# Searching over strain along [0001] under uniaxial stress for a target static permittivity in GaInO3 (P6_3/mmc)

The task is to find the strain along [0001] under uniaxial stress at which GaInO3 (P6_3/mmc) has a static permittivity of 12.9. A result within 0.1 counts. We use PBEsol in VASP 6.6.1. The available settings are -1.5, 0, +1.5 and +3 %. No values in between can be computed here.

Our starting point is 0 %. There the value is 12.6.
Too low. We need a second point to see which way the value moves. At +3 % it is 13.5.
Fit a straight line to the last two points. The target falls at roughly +1.0 %. So we run at +1.5 %, the nearest setting. We get 12.9.
That meets the tolerance. No further runs are needed.